We seek the pressure for which the calculated Debye temperature of BaSe (rock salt) equals 227.11 K within 0.70 K. All runs use PBEsol in VASP. For this question, the available settings are 0, 1.5, 3 and 6 GPa only.

We begin at 0 GPa, which yields 213.42 K. An extreme setting was used first, and the value it produced is below the target. Because no setting lies further out, the search proceeds inward to 1.5 GPa, which gives 218.38 K. A straight line through the last two points puts the target near 4.1 GPa. We run at 3 GPa, the nearest available setting, and obtain 222.05 K. A straight line through the last two runs reaches the target at about 5.1 GPa. The nearest available setting is 6 GPa, which gives 227.43 K. This is within the tolerance, so the search ends.